# Adjusting biaxial strain in the (100) plane to reach a target density in Mg2Cd3HgTe6 (Cm)

The aim is to find the biaxial strain in the (100) plane that brings the density of Mg2Cd3HgTe6 (Cm) to 5.188 g/cm³, within a tolerance of 0.006 g/cm³. The calculations are carried out with PBE in VASP 6.6.1. Only the settings 0, +1, +2 and +3 % were available for the calculations.

The first run, at +2 %, gave 5.169 g/cm³. Given that stretching a crystal usually lowers its density, a value that is too low indicates on which side the next setting should lie. Accordingly, +1 % was chosen and gave 5.200 g/cm³. The target of 5.188 g/cm³ is bracketed by the results for +1 % and +2 %, which are neighbours among the available settings. Both miss the tolerance, so no setting is accepted. The result for +1 % is the closest, at 5.200 g/cm³. By linear interpolation the target would be reached at about +1.4 %.